# Biaxial strain in the (0001) plane required for a target band gap in Zn3CdSeS3 (P3m1)

Target: a band gap of 3.203 eV for Zn3CdSeS3 (P3m1), within 0.002 eV. Parameter: biaxial strain in the (0001) plane. Method: PBE0@PBE in GPAW. The input structures were relaxed with PBEsol prior to this work. Runs are limited to 0, +1.5, +3 and +4.5 %.

Run 1 at 0 % gives 3.210 eV. Because the first run was made at an end setting and gave a value above the target, the search can continue on one side only. The next run uses +1.5 % and gives 3.204 eV. The result is within the tolerance, so no further runs are needed. Total: two runs.